We want to find the biaxial strain in its plane at which the mean nearest-neighbour distance of InSbTe2Se (single layer) reaches 2.9443 Å, within 0.0009 Å. To answer this, we run PBE calculations in GPAW. The settings open to us are limited to -1, -0.5, 0, +0.5 and +1 %, so only these can be considered.

At 0 %, the first calculation yields 2.9491 Å. We know that stretching a crystal usually moves its atoms apart. With the current value too high, this points to -1 % as the next setting, and the run there gives 2.9396 Å. If we draw a straight line through the last two results, it meets the target near -0.51 %. We therefore run at -0.5 %, the closest available setting, and obtain 2.9445 Å. This is within the tolerance, so the search ends here.